## A search through crystals that contain lithium for a wanted value of formation energy

Calculations with PBEsol in Quantum ESPRESSO, one candidate at a time, are used to find which of 10 crystals that contain lithium has a formation energy of −0.517 eV/atom, within 0.080 eV/atom.

For each candidate, the mean atomic mass is known in advance. It is listed here.

| candidate | structure | mean atomic mass (u) |
|---|---|---|
| Li2TiF6 | P4_2/mnm | 19.5 |
| LiNbO2 | P-3m1 | 33.0 |
| LiMg2Cd3O8 | R3m | 37.2 |
| Li2AlPTe | P4/mmm | 39.9 |
| Li8VO6 | R-3 | 13.5 |
| LiNbP3HO10 | C2 | 22.1 |
| LiAlAgAu | F-43m | 84.7 |
| Li6NbAsO8 | P2 | 21.1 |
| Li2Mg2CS | P4mm | 17.8 |
| Li2TlCuS2 | P-6m2 | 57.7 |

Among crystals that contain lithium, a higher mean atomic mass mostly goes with a higher formation energy, according to earlier results. This helps us choose the next candidate. Starting with LiNbP3HO10, we find a formation energy of −2.049 eV/atom. The value falls short, which points to a crystal with a higher mean atomic mass. For Li2TlCuS2 (mean atomic mass 57.7 u) the calculation yields −0.302 eV/atom. We are above the target, so we move to Li2AlPTe, with a lower mean atomic mass of 39.9 u. Its result is −0.525 eV/atom. The result fits the target of −0.517 eV/atom, so this is the crystal we wanted. In all, the search took three runs.